Using r2SCAN in VASP, I vary the pressure until the volume per atom of KI (rock salt) is 39.90 Å³ to within 0.60 Å³. For this, I am restricted to runs at 0, 2, 4, 6 and 8 GPa.

First setting tried: 8 GPa. Result: 32.94 Å³. The current value is too low, and pressure lowers the volume per atom. That points me to 4 GPa, which came out at 36.65 Å³. By a straight line through the last two results, the target lies at about 0.5 GPa. I ran the nearest setting, 0 GPa, and got 44.64 Å³. Drawing a straight line through the last two points puts the target near 2.4 GPa. At 2 GPa, the nearest available, the result is 39.61 Å³. Good enough: the result is within tolerance, and I made four runs in total.